What pressure brings the minimum optical phonon frequency of GaInN2 (P3m1) to 99.38 cm⁻¹? We accept anything within 0.50 cm⁻¹ and find it with PET-OMAD-S calculations in UPET 0.3.1. The list of possible settings is short: 0, 3, 6 and 9 GPa. Nothing outside that list can be run.

At 0 GPa, our first calculation comes out at 100.51 cm⁻¹. Starting at the edge of the available settings gave a value above what we want. Nothing lies past that edge, so the search can only continue inward, with 3 GPa. That run gives 99.18 cm⁻¹. That is within the tolerance of the target, so the search ends here.